### Finding the share of Si replaced by Sn that gives SiGe (zinc blende) the wanted band gap

Using LDA in CP2K, I search for the share of Si replaced by Sn at which the band gap of SiGe (zinc blende) equals 0.449 eV, within 0.020 eV. I can only run the calculation at the following settings: 0, 25, 50 and 100 %.

My first run is at 0 %. The result is 0.494 eV. My first run used a setting at the end of the range, and its value came out too high. Only settings on one side remain, so I try 50 % next, which gives 0.194 eV.

The target lies between the results at 0 % and 50 %, so I try 25 %, which lies between them. It gives 0.440 eV. That is close enough to the target of 0.449 eV, and I stop after three runs.

To close, I list the runs described above in the table below, kept in the order in which I ran them.

| share replaced (%) | band gap (eV) |
|---|---|
| 0 | 0.494 |
| 50 | 0.194 |
| 25 | 0.440 |